Locating the pressure at which KLaHf2O6 (P4/mmm) attains a target lattice parameter c

At which pressure does KLaHf2O6 (P4/mmm) attain a lattice parameter c of 8.195 Å (tolerance 0.004 Å)? This is addressed with PBEsol calculations performed in VASP. Calculations are available only at the following settings: 0, 1.5, 3 and 6 GPa.

Starting at 0 GPa, the calculation returns 8.221 Å. The result so far is too high. Given that pressure usually shortens the lattice parameters, 1.5 GPa is chosen next and yields 8.202 Å. The target is not yet reached, though the direction is correct. At 6 GPa the result is 8.150 Å. The results at 1.5 GPa and 6 GPa bracket the target. A run at 3 GPa, between them, yields 8.184 Å. Neither 1.5 GPa nor 3 GPa, two neighbouring settings whose results enclose the target of 8.195 Å, comes within the tolerance. 1.5 GPa is closest, with 8.202 Å. By linear interpolation, the target would be reached at about 2.1 GPa.